The density of In4As3P (Pmm2) as a function of biaxial strain in the (001) plane

The goal is a density of 4.989 g/cm³ for In4As3P (Pmm2), within 0.008 g/cm³. We vary the biaxial strain in the (001) plane and calculate with PET-OMat-S in UPET 0.3.1. Calculations are available only at 0, +1.2, +2.4 and +3.6 %.

Run one uses 0 % and gives 5.148 g/cm³. The value so far is too high. Since stretching a crystal usually lowers its density, the next run uses +1.2 %. It gives 5.091 g/cm³. A straight line through the last two runs reaches the target at about +3.3 %. The nearest available setting is +3.6 %. It gives 4.989 g/cm³. The target is reached within the tolerance. In total, three runs were made.